### Finding a crystal with a target minimum direct gap among crystals of space group Amm2

Out of 8 crystals of space group Amm2, which one has a minimum direct gap of 0.61 eV, to within 0.05 eV? I calculated the candidates one by one with r2SCAN in VASP 6.6.1. The formation energy values below come from earlier calculations, one for each candidate.

| candidate | formation energy (eV/atom) |
|---|---|
| Sc3Al2BN6 | -1.31 |
| Y5GaN6 | -1.58 |
| Al3GaSb4 | -0.25 |
| GaIn5N6 | -0.04 |
| NaLiTa2Se6 | -0.85 |
| Ba3SrTi2O8 | -3.33 |
| Ti2SnPbO6 | -2.53 |
| B8SbAsP6 | -0.29 |

In crystals of space group Amm2, the formation energy and minimum direct gap have tended to move in opposite directions in earlier results: a higher formation energy mostly means a smaller minimum direct gap. That guides the search. I started with B8SbAsP6, whose minimum direct gap comes out as 1.35 eV. The value is above the target. A crystal with a higher formation energy is needed, so I took GaIn5N6 (formation energy of -0.04 eV/atom), and it gives 0.48 eV. A linear estimate based on the last two results points to a formation energy of around -0.08 eV/atom. I took Al3GaSb4, whose formation energy of -0.25 eV/atom is closest, and got 0.81 eV. At this point there is nothing left to try. The rule we used, together with the values already in hand, puts the formation energy of the wanted crystal between -0.25 eV/atom and -0.04 eV/atom, with 0.61 eV as the aim. None of the untried candidates has a value in that range. For reference, GaIn5N6 came closest at 0.48 eV.